My goal was a volume per atom of 26.514 Å³ for Cd2SeS (P-4m2), within 0.006 Å³, by adjusting the strain along [001] under uniaxial stress. I did the calculations in VASP 6.6.1 at the PBEsol level. The settings available to me are -1, 0, +1 and +2 %, and nothing in between.

Starting at 0 %, I got a value of 26.473 Å³.

The value so far was too low. Since stretching a crystal usually gives it more volume, I knew which side to go to, and the next run at +1 % gave 26.515 Å³.

This meets the target of 26.514 Å³ within the tolerance, and I ended the search after two runs.

From an interpolation between the runs, I'd put the point of exactly 26.514 Å³ at roughly +0.98 %.